Quasiparticle mass enhancement screening of crystals of space group P-62m against a target value

Using w2dynamics 1.1.5 on the bands of Quantum ESPRESSO 7.5 with PBEsol+DMFT, the quasiparticle mass enhancement is calculated for candidates from 12 crystals of space group P-62m, one at a time, until one reaches 0.96 within 0.09. Each structure had already been relaxed with PBEsol, and these calculations were performed on the resulting geometries. DMFT describes the paramagnet at 600 K.

Earlier calculations give the following values of maximum instantaneous d-shell moment for the candidates.

| candidate | max. instantaneous moment of a d shell (μB) |
|---|---|
| FeNiAs | 2.12 |
| FeCo5 | 2.23 |
| Fe6Si2B | 2.09 |
| AlFe6Ge2 | 2.14 |
| Zr3Al3PdRh2 | 1.22 |
| Fe6Ge2B | 2.20 |
| GaFe6Ge2 | 2.15 |
| Fe6Ge2C | 2.14 |
| FeNiP | 1.93 |
| Fe6SiGe2 | 2.24 |
| FeNiSb | 2.30 |
| Fe5Co | 1.87 |

The choice is guided by earlier results for crystals of space group P-62m, in which a larger maximum instantaneous d-shell moment usually accompanies a larger quasiparticle mass enhancement. The search starts with FeNiSb, which gives 3.99. Since the result is above the target, Zr3Al3PdRh2 is chosen next for its smaller maximum instantaneous d-shell moment of 1.22 μB. Its result is 1.02. This crystal is therefore the one being looked for.